The target is a minimum direct gap of 1.80 eV for TiO2 (rutile), within 0.01 eV, and the setting to be found is the biaxial strain in the (001) plane. All runs use LDA in CP2K 2026.2. Only the settings 0, +1.2, +2.4 and +3.6 % can be used for the calculations.

We start at 0 %, which gives 1.78 eV.

The starting setting sat at the edge of what is available, and the value it produced is too low. That leaves only settings on one side. Running +1.2 % next gives 1.80 eV.

With this result inside the tolerance, the search for 1.80 eV is complete after two runs.